Target density among crystals that contain antimony

Among 15 crystals that contain antimony, the workflow seeks one with a density within 0.30 g/cm³ of 4.38 g/cm³, calculating the density with PBE in Quantum ESPRESSO for one candidate at a time. The mean atomic mass of each candidate is already known:

```
candidate      structure  mean atomic mass (u)
Hf3W3BiSb             R3                177.22
Al2SbP              R-3m                 51.67
AuSbTeSe            P3m1                131.33
Al3SbAs2           I-4m2                 58.76
KSbO2               R-3m                 48.21
MgCuSb      half-Heusler                 69.87
GaIn5Sb6            C2/m                114.53
In5Sb3As2          I-4m2                108.92
Ga3Sb2P5             R3m                 60.76
In3Ag3Sb2           Pmm2                113.95
Co6PbSb           P4/mmm                 85.32
LuSbN2F2           P-4m2                 60.46
Al4SbAs3            Amm2                 56.81
AlIn3Sb3As          Pmmm                101.46
Pb2SbBr           P4/mmm                154.02
```

For crystals that contain antimony, the density is mostly higher where the mean atomic mass is higher, according to earlier results. The next candidate is chosen on this basis.

Run 1: In5Sb3As2, giving 5.38 g/cm³. The result lies above the target, so the search moves to a lower mean atomic mass. AlIn3Sb3As, at 101.46 u, gives 6.37 g/cm³. For AlIn3Sb3As, the result moved the wrong way despite its mean atomic mass, so the rule of thumb is not exact. The search goes on. Since the value is too high, the next candidate is MgCuSb, whose mean atomic mass is lower (69.87 u). Result: 5.73 g/cm³. Too high. A candidate with a lower mean atomic mass is next, Al2SbP (51.67 u), which gives 4.32 g/cm³. This crystal is the match, found after four runs.